We searched for the biaxial strain in the (110) plane that brought the maximum zone-centre phonon frequency without LO shift of InSb (zinc blende) to 173.76 cm⁻¹, to within 0.50 cm⁻¹, using r2SCAN calculations in the unnamed code. Only a fixed set of settings was available for the simulations: -1, 0, +1 and +2 %.

The initial run was made at −1 % and gave 177.93 cm⁻¹. An extreme setting opened the search and produced a value above the target. The next step therefore went the only way left, to 0 %, where the result was 173.65 cm⁻¹. That was close enough to 173.76 cm⁻¹, and the search ended after two runs. Interpolated from the runs, the setting for exactly 173.76 cm⁻¹ came out at about −0.03 %.